# Finding the right strain along [001] under uniaxial stress for a chosen mean nearest-neighbour distance in Sc2Al3GaN6 (Cm)

We want the strain along [001] under uniaxial stress at which Sc2Al3GaN6 (Cm) has a mean nearest-neighbour distance of 1.9268 Å, to within 0.0006 Å, and we find it with PBEsol calculations in VASP. Results can be obtained for -1, 0, +1 and +2 % and nothing in between.

At 0 %, the first calculation comes out at 1.9230 Å. The value so far is too low. Since stretching a crystal usually moves its atoms apart, the next setting to try is +1 %, which gives 1.9258 Å. The step was in the right direction but too short, so we go on to +2 % and get 1.9287 Å. The target of 1.9268 Å turns out to lie in a gap between two neighbouring settings, +1 % and +2 %. Neither result is within the tolerance, so no setting qualifies. The closer one is +1 %, with 1.9258 Å, and a straight-line estimate between them places the target at about +1.3 %.

The table below lists every run described above, in the order in which they were made.

```
strain (%)  mean nearest-neighbour distance (Å)
0                                        1.9230
1                                        1.9258
2                                        1.9287
```